I tried to determine the thickness of a film with (001) faces at which HfO2 (P2_1/c) reaches a band gap of 4.288 eV, allowing a deviation of 0.002 eV. All runs were done with PBE in the unnamed code. Runs were possible only at 5.3, 7.9, 10.6 and 13.2 Å, so I had to choose from these values.

For a starting point I chose 13.2 Å. This gave 3.809 eV. Since I had started at one end of the range and the result was too low, I could only move in one direction. I chose 10.6 Å next, and it gave 4.279 eV. That step was in the right direction, though not large enough, so I kept going to 7.9 Å. There I got 4.284 eV. I had moved in the right direction but was still short of the target, so my next run was at 5.3 Å, further along. The result was 4.288 eV. That is close enough to the target of 4.288 eV, and the search ended after four runs.